We looked for the pressure at which the change in volume per atom of LaS (rock salt) comes to -2.01 %, allowing a tolerance of 0.10 %. Each run used r2SCAN in the unnamed code. Calculations are available only at the following settings: 0.5, 1, 1.5 and 2 GPa.

At 0.5 GPa, the starting point, the result is -0.58 %. The first run sat at one end of the available settings and its value came out too high. That leaves only the settings on one side, so the next run uses 1 GPa, which gives -1.14 %.

From the last two runs, a linear estimate places the target at about 1.78 GPa. At 2 GPa, the closest available setting, the result is -2.23 %. With the target bracketed by 1 GPa and 2 GPa, the next setting is 1.5 GPa, between them. The result is -1.69 %. No setting reaches the target within the tolerance. The target of -2.01 % lies between the results for 1.5 GPa and 2 GPa, which are neighbours, but neither is close enough. The nearer one is 2 GPa, with -2.23 %. A straight line between the two results would hit the target at about 1.80 GPa.